### Finding the biaxial strain in the (0001) plane at which WSeS (P-3m1) reaches a given minimum direct gap

The task is to determine at which biaxial strain in the (0001) plane the minimum direct gap of WSeS (P-3m1) comes to 1.57 eV within 0.03 eV. Each run is a revPBE calculation in PySCF. The calculations were done on structures relaxed beforehand with a separate method, PBE+D3(BJ). We are restricted to the settings -1.5, 0, +1.5 and +3 %, and no other runs can be performed.

We begin at 0 % and obtain 1.76 eV.

Because the value is too high and one point fixes no direction, we take a second point at +1.5 %, where we find 1.57 eV. The result is within the tolerance of the target, so we stop here, having made two runs.